A crystal with a minimum direct gap of 1.038 eV, to within 0.200 eV, is to be found among 13 crystals of space group Cm. Each candidate is calculated in turn with G0W0@PBE in VASP 6.6.1. The geometries were taken from an earlier relaxation with r2SCAN.

The candidates are listed below together with their known mean atomic mass.

```
candidate  mean atomic mass (u)
YScIn2N4                     52
In3AsP2                      80
Hf2TiGeO8                    50
Ga2AsP                       61
In4AsP3                      78
MgZrS3                       42
AlIn3P4                      62
AlGa2InP4                    51
AlGaB2N4                     22
Zn3CdO4                      47
KPH2SO3                      19
BaSrTi2O6                    42
Al4SbP3                      40
```

For crystals of space group Cm, earlier results indicate that the minimum direct gap mostly falls as the mean atomic mass rises. Candidates were therefore chosen on this basis.

For the first candidate, YScIn2N4, a value of 1.804 eV is found. A crystal with a higher mean atomic mass is required, as the last value is too high. Ga2AsP, whose mean atomic mass is 61 u, yields 1.921 eV. With Ga2AsP, the search moves away from the target, contrary to the rule of thumb. The mean atomic mass is therefore not decisive on its own. The search is continued. With the result too high, AlIn3P4 is taken next, as its mean atomic mass of 62 u is higher. It gives 1.732 eV. With the result too high, In4AsP3 is taken next, as its mean atomic mass of 78 u is higher. It gives 0.856 eV. The target of 1.038 eV is matched within the tolerance by this crystal, and the search was closed after four runs.